### Finding the biaxial strain in the (0001) plane that gives Hf2Ti2AlN3 (P6_3/mmc) a target strain normal to the plane

Goal of this workflow: a strain normal to the plane of 1.516 % (within 0.100 %) for Hf2Ti2AlN3 (P6_3/mmc), reached by adjusting the biaxial strain in the (0001) plane. Each run is a PET-MAD-S 1.6 calculation in UPET. Only the following settings are available for runs: -2, -1, +1 and +2 %.

To begin, we calculate at +2 %. The result is −1.434 %. Running −1 % next gives 0.750 %. This setting was chosen because the value was too low and a crystal that is stretched in a plane usually gets thinner across it. From the last two runs, a linear estimate lands at about −2.1 %. The closest setting we have is −2 %. There the value is 1.546 %. Since the value is within the tolerance, the workflow stops at this point.